For Ni2PtRuSi4 (Pm), the biaxial strain in the (001) plane is varied until the mean nearest-neighbour distance comes to 2.3565 Å within 0.0007 Å. Method: PBE, program: VASP. The available settings are limited to -0.8, 0, +0.8 and +1.6 %.

Run 1, at 0 %: 2.3607 Å. The value so far is too high. Since stretching a crystal usually moves its atoms apart, the next setting was taken on the side this indicates: -0.8 %, which gave 2.3562 Å. The value is within the tolerance, and the search was stopped here, after two runs. The interpolated setting for 2.3565 Å is about -0.747 %.